## Search over biaxial strain in the (0001) plane for a target strain normal to the plane of Li2NbBiO6 (R-3)

At which biaxial strain in the (0001) plane does Li2NbBiO6 (R-3) reach a strain normal to the plane of 0.831 %, within 0.090 %? This is determined by calculations with PBE in SIESTA 5.4.2. The data set contains runs at -1, -0.5, +0.5 and +1 % and at no other settings.

At -0.5 %, the first calculation yields 0.333 %. -1 % is chosen next. The value so far is too low, and a crystal that is stretched in a plane usually gets thinner across it. The run with -1 % gives 0.788 %. This is within the tolerance, and the search ends.